Among 15 crystals that contain germanium, the search looks for one whose band gap comes to 1.91 eV, give or take 0.10 eV, calculating candidates one by one with PBE in CP2K 2026.2. Before these calculations, the crystal structures had been relaxed with a different method, r2SCAN. What is known beforehand is the mean atomic mass of each crystal, listed in the table below.

| candidate | structure | mean atomic mass (u) |
|---|---|---|
| Ti3WSi3Ge | Pm | 60.54 |
| W2SiGeO8 | Imm2 | 49.70 |
| Si2GeSnS8 | P3 | 42.00 |
| Si2GeSnO8 | Pm | 31.29 |
| Si5Ge5SnC | Pm | 52.86 |
| Ti2ZnGeO6 | R3 | 32.97 |
| SrZn2Ge2 | I4/mmm | 72.73 |
| Ti3NbSi2Ge2 | Pmm2 | 54.74 |
| SiGeSnO6 | P1 | 35.05 |
| Hf4Ti2SiGeO16 | P-4m2 | 48.60 |
| Pt3SiGe | Cmcm | 137.19 |
| Si11Ge5 | Pm | 42.01 |
| MoGe2 | Pnma | 80.40 |
| ZrHfTiGeO8 | I-4 | 43.18 |
| Si5Ge | Imm2 | 35.51 |

Among crystals that contain germanium, the mean atomic mass and the band gap tend to move in opposite directions in earlier results, so a higher mean atomic mass points to a smaller band gap. This helps decide where to look.

For MoGe2, the first crystal tried, the result is 0.00 eV. Being too low, the result points towards a lower mean atomic mass, so Si2GeSnS8 is tried next. Its mean atomic mass is 42.00 u, and it yields 0.83 eV. The result falls short, which calls for a crystal with a lower mean atomic mass. The choice falls on Ti2ZnGeO6, at 32.97 u, and the calculation gives 1.48 eV. Since the value is below the target, the search moves to a crystal with a lower mean atomic mass, namely Si2GeSnO8 (31.29 u), which gives 2.25 eV. After four runs, the search ends without a match. Judging by the results gathered so far and the rule that steered the search, the crystal we are looking for should have its mean atomic mass somewhere between 31.29 u and 32.97 u, yet none of the candidates still untried falls in that window. The nearest result came from Si2GeSnO8, at 2.25 eV.